Workflow record: volume per atom of BP (zinc blende) controlled by strain along [110] under uniaxial stress

This search looked for the strain along [110] under uniaxial stress that brought the volume per atom of BP (zinc blende) to 11.380 Å³, with a tolerance of 0.020 Å³, using PBEsol in the unnamed plane-wave code. The workflow allowed runs at -2, -1, 0, +1 and +2 % and at no other settings.

At -1 %, the first run gave 11.457 Å³.
The current value was too high, and stretching a crystal usually gives it more volume. Accordingly, -2 % was chosen as the next setting. Its run gave 11.369 Å³.
With the result within the tolerance around the target of 11.380 Å³, the search was complete after two runs.